We searched 16 crystals of four elements for one with a formation energy of −2.759 eV/atom, within 0.100 eV/atom, calculating the formation energy of each candidate in turn with MACE-MPA-0 in MACE. The table below gives the mean nearest-neighbour distance for each candidate, taken from calculations made earlier.

```
candidate            mean nearest-neighbour distance (Å)
Li5HfAs2N (P4/mmm)                                2.2445
ScTiSO6 (P312)                                    1.8065
Li4Co3MoP4 (Amm2)                                 2.3721
MgZnPb6Se8 (P2/m)                                 2.9742
LuScGa2O6 (Cm)                                    1.9668
In2GeTe2S2 (Imm2)                                 2.6112
ZrCrMoN3 (P3m1)                                   2.1464
Mg5MnTe4Se2 (Cm)                                  2.6601
CoNi2Cu4Pt (P4/mmm)                               2.5482
Co3PdSi3Ge (R3)                                   2.3483
Mg2TiSiO6 (R3)                                    1.8668
GaTlTeSe (C2)                                     2.7185
BaCaHf2O6 (I-42m)                                 2.2038
Y2Tl2S3O (Pm)                                     2.6362
Al3Ga4InP8 (Pm)                                   2.3908
Ba2InOsO6 (Fm-3m)                                 2.2045
```

For crystals of four elements, earlier results had shown that the mean nearest-neighbour distance and the formation energy mostly rose together, with a larger mean nearest-neighbour distance giving a higher formation energy. We relied on this when choosing.

The search began with In2GeTe2S2. Its formation energy was calculated as −0.200 eV/atom. The result was above the target, and we moved to a smaller mean nearest-neighbour distance with Mg2TiSiO6 (1.8668 Å), which gave −2.909 eV/atom. The last two results, joined by a straight line, suggested a mean nearest-neighbour distance of about 1.9080 Å. The next run was therefore for LuScGa2O6, at 1.9668 Å, and gave −2.798 eV/atom. This crystal met the requirement, and no further candidates were checked.